## A search among crystals that contain nitrogen for a chosen density

The question was which of 11 crystals that contain nitrogen has a density of 11.935 g/cm³, within 0.300 g/cm³. The density had to be calculated with MACE-MPA-0 in MACE 0.3.16 for one candidate at a time. Each candidate's mean atomic mass, known in advance, is given below:

```
candidate   structure  mean atomic mass (u)
HfTi2N3        I4/mmm                    53
MgZr2N3Cl      P4/mmm                    41
ZnAlNO         Pca2_1                    31
Mg3BN3         P4/mmm                    18
Ta3Nb2VN6          P3                    72
Hf2Ti3CrN6        P-6                    53
TiTa2N3         P-6m2                    75
TaW5N6           P3m1                    99
NaNbN2           R-3m                    36
B2AsN             R3m                    28
Al2InP2N           Pm                    41
```

To choose the next candidate, I relied on earlier results for crystals that contain nitrogen: those with a higher mean atomic mass mostly show a higher density.

The first calculation, for NaNbN2, gave 4.833 g/cm³.

Since this falls short of the target, I turned to a crystal with a higher mean atomic mass, namely TiTa2N3 (75 u), and obtained 11.857 g/cm³.

The search can stop here, as this crystal matches the target value, 11.935 g/cm³.